**Which of the crystals of three elements has the wanted minimum direct gap**

One at a time, 12 crystals of three elements are calculated with r2SCAN in VASP until one has a minimum direct gap of 1.88 eV, within 0.08 eV.

Values of mean nearest-neighbour distance for the candidates come from earlier calculations and are given below.

| candidate | structure | mean nearest-neighbour distance (Å) |
|---|---|---|
| ZrHfSe4 | P-4m2 | 2.66 |
| ScBiO3 | cubic perovskite | 2.19 |
| Ta2MoO8 | Cmm2 | 1.88 |
| NaInO2 | I-42d | 2.13 |
| AlInS3 | Cm | 2.37 |
| VInO4 | Cmcm | 1.78 |
| CaCd2P2 | P-3m1 | 2.70 |
| SrAsH | R3m | 1.95 |
| La2CdS4 | spinel | 2.70 |
| Cd3Se2S | I-4m2 | 2.61 |
| HfPbO3 | I4/mcm | 2.19 |
| ReTeS | F-43m | 2.50 |

Earlier results for crystals of three elements show that those with a larger mean nearest-neighbour distance mostly have a smaller minimum direct gap. This guides the choice here, though the rule is drawn from crystals of three elements only. ScBiO3 is calculated first and gives 1.40 eV. Too low. The next candidate should have a smaller mean nearest-neighbour distance, so Ta2MoO8 (1.88 Å) is tried. It gives 1.89 eV. Having found the crystal that meets the target, the search stops after two runs.